The goal is a minimum direct gap of 0.531 eV, within 0.100 eV, among 12 crystals of two elements. We calculate candidates one by one with PBEsol in VASP 6.6.1. We start from the mean nearest-neighbour distance of each candidate, which earlier calculations provide. These values appear in the table below.

| candidate | mean nearest-neighbour distance (Å) |
|---|---|
| Si2Ge (Imma) | 2.3682 |
| CuBr (P6_3/mmc) | 2.3552 |
| GeC (zinc blende) | 1.9762 |
| CaC2 (C2/m) | 1.6863 |
| SiGe9 (I-4m2) | 2.4393 |
| PbTe (zinc blende) | 3.1196 |
| TiO2 (P3_121) | 1.8082 |
| CuCl (I4_1/amd) | 2.1132 |
| GeC (R3m) | 1.9743 |
| NiAs2 (C2/c) | 2.2843 |
| BaI2 (Pnma) | 3.4673 |
| TiO2 (P1) | 1.8106 |

For crystals of two elements, earlier results link a larger mean nearest-neighbour distance to a smaller minimum direct gap in most cases, and we pick candidates accordingly. We begin with SiGe9 and obtain a minimum direct gap of 0.256 eV. The result is too low. Next comes CuBr, whose mean nearest-neighbour distance is smaller at 2.3552 Å, and it yields 0.413 eV. Since the value is too low, we try NiAs2, which has a smaller mean nearest-neighbour distance (2.2843 Å). It gives 0.484 eV. This crystal matches the target of 0.531 eV, and the search ends.